Which of 15 crystals that contain silicon has a band gap of 2.2 eV, within 0.2 eV? Candidates were calculated one at a time with HSE06@PBE in GPAW. Relaxation of the structures had been done with r2SCAN, ahead of the calculations listed here.

The table below lists the known mean atomic mass of each candidate.

```
candidate	structure	mean atomic mass (u)
MgSiO3	Cm	20.1
ZrSi3C4	P3m1	27.9
Mg3SiTe	Pm-3m	45.7
Cd4SiSnO8	P2/m	51.7
ZrSiC2	R3m	35.8
K6Au2Si5Ge3	Pm	61.7
ZrSi3O8	Cmmm	25.3
Zr3Si5C8	P-4	31.9
SiGeSnO6	P2	35.0
HfSi2GeO8	C222	36.3
Si7Ge3	Imm2	41.4
Si3Sn2O10	Imm2	32.1
MgSiN2	R-3m	20.1
SiGe	zinc blende	50.4
MgSiO3	R3c	20.1
```

Among crystals that contain silicon, earlier results had shown that the band gap was mostly smaller where the mean atomic mass was higher. The candidates were picked with this in mind.

The calculation for HfSi2GeO8, taken first, gave 5.5 eV. Since the value exceeded the target, Cd4SiSnO8, with its higher mean atomic mass of 51.7 u, was taken next, giving 2.2 eV. Its result matched 2.2 eV within the tolerance, which made it the crystal looked for.